The search covers 11 crystals that contain tellurium. The goal is a formation energy of -0.46 eV/atom, within 0.05 eV/atom. One by one, candidates get a PBEsol calculation in Quantum ESPRESSO 7.5. We already know the mean atomic mass of all candidates. Here it is.

```
candidate,structure,mean atomic mass (u)
Zn5Te4Se,Imm2,91.63
BaMgTeSe,R3m,92.05
Sb2Te2Se,C2/m,115.54
ScTe,P6_3/mmc,86.28
Hg3Te2Se,P-3m1,155.99
NaPTeSe,R3m,65.13
MgZnHg2Te4,I-4,125.16
Na3CaYTe4,P-43m,78.71
Li2GaPTe,P4/mmm,48.44
In2CuAgTe2Se2,C2,101.77
Cu4SiSnTe6,Cm,97.21
```

For crystals that contain tellurium, earlier results point one way. When the mean atomic mass is higher, the formation energy is mostly higher too. That helps decide which candidate to try.

The search begins with Cu4SiSnTe6. The calculation gives -0.04 eV/atom. That is too high. So the next crystal should have a lower mean atomic mass. We pick NaPTeSe, with 65.13 u. It gives -0.32 eV/atom. A straight line through the last two results puts the target at a mean atomic mass of about 49.09 u. Of the crystals left, Li2GaPTe comes closest, at 48.44 u. It gives -0.47 eV/atom. So the search has found its crystal. It took three runs.